Here are 8 crystals of space group Imm2. We want one whose net spin moment per atom comes to 1.0 μB, within 0.1 μB. Candidates are calculated one after another with r2SCAN in VASP. The crystal structures were relaxed beforehand with PBEsol. Each candidate's density of states near the Fermi level is already known from past calculations. The table gathers them in one place.

```
candidate  DOS within 0.2 eV of the Fermi level (states/eV per atom)
Co2NiCu                                                        0.839
Nb2CrCN2                                                       0.404
CoNiPt                                                         0.753
AlCo2Cu2                                                       0.554
HfTiCrN3                                                       0.297
CoNiCu                                                         0.944
FeNiPd                                                         0.577
CrHg2Ge2                                                       0.291
```

Earlier results for crystals of space group Imm2 show a pattern. Those with a higher density of states near the Fermi level mostly have a larger net spin moment per atom. That helps steer the search.

1. The first candidate is AlCo2Cu2. Its net spin moment per atom comes out at 0.6 μB.
2. The result falls short. We turn to a crystal with a higher density of states near the Fermi level: Co2NiCu, at 0.839 states/eV per atom. Its result is 1.1 μB.

That makes this crystal the answer. It took two runs to find it.